We search 12 crystals of space group I4/mmm for one with an effective electron mass of 0.63 mₑ, within 0.03 mₑ, computing candidates one by one with r2SCAN in VASP. Below, each candidate is listed with its band gap from earlier calculations.

```
candidate     band gap (eV)
BaBe2As2                0.4
Al2ClF5                 5.6
SrCu2S2                 1.4
ScAg3Cl4F2              3.0
Sc2GaN3                 0.8
Ta2PbBi2O9              2.2
Cs2AgAuBr6              0.6
Li2Ta2CdO7              2.5
LuYCl2F4                6.2
Sr3Ga2O6                1.7
YAl4N5                  1.2
Na2La2Zr3O10            3.9
```

For crystals of space group I4/mmm, earlier results mostly pair a larger band gap with a larger effective electron mass. Candidates are picked with this in mind. We start with Ta2PbBi2O9, which gives 0.47 mₑ. Too low. Moving to a larger band gap, we try ScAg3Cl4F2 (3.0 eV) and get 0.59 mₑ. The linear estimate from the last two results is a band gap of about 3.3 eV. Na2La2Zr3O10, with 3.9 eV, is nearest among those left and gives 1.12 mₑ. The search ends without a match. Going by the results so far and the rule that guided the search, the wanted crystal should have a band gap between 3.0 eV and 3.9 eV, but none of the untried candidates falls in that range. The closest result came from ScAg3Cl4F2, at 0.59 mₑ.